Calculations with LDA, performed in GPAW 26.7.0, are used to determine the biaxial strain in the (001) plane at which the minimum direct gap of CdMoTeO6 (P-42_1m) equals 3.060 eV to within 0.004 eV. The crystal structures used in these calculations had previously been relaxed with PBE+D3(BJ). Calculations are available only at the following settings: -1.2, 0, +1.2 and +2.4 %.

A first calculation is made at 0 % and returns 3.114 eV. The result lies above the target. To establish which way to proceed, the calculation is repeated at -1.2 %, with the result 3.058 eV. The run at -1.2 % gives 3.058 eV, which lies within the tolerance. The search thus ends after two runs. Interpolated between the runs, the setting that gives exactly 3.060 eV lies near -1.16 %.